## Searching crystals of three elements for a target Young's modulus

Among 11 crystals of three elements, we seek one with a Young's modulus of 330 GPa within 10 GPa. The calculations use GFN1-xTB as implemented in tblite, one candidate at a time. Known values of the volume per atom, from earlier calculations, are listed for each candidate in the table.

| candidate | structure | volume per atom (Å³) |
|---|---|---|
| Ga5As4P | I-4 | 23.7 |
| Si4GeC5 | I-4m2 | 11.5 |
| B6PN5 | R3 | 6.9 |
| Si3SnC4 | P-43m | 11.7 |
| Al8As7P | P3m1 | 21.6 |
| In3TlAs4 | P3m1 | 28.8 |
| Be4CdTe5 | I-4m2 | 23.6 |
| Al6As5P | Cm | 21.6 |
| Al5AsP4 | I-4m2 | 21.5 |
| Ti2CN | P4/mmm | 9.5 |
| SiGe4Sn | C2 | 22.4 |

Previous results on crystals of three elements indicate that the Young's modulus is mostly lower where the volume per atom is larger. The search relies on this trend.

We start with Al8As7P, which gives 76 GPa. This falls short of the target. The next candidate has a smaller volume per atom. We choose Si3SnC4, with 11.7 Å³, which yields 290 GPa. The last two results define a straight line. It meets the target at a volume per atom of roughly 9.8 Å³. We take Ti2CN (9.5 Å³), the nearest candidate left, and obtain 332 GPa. The target, 330 GPa, is thus met by this crystal. In total the search took three runs.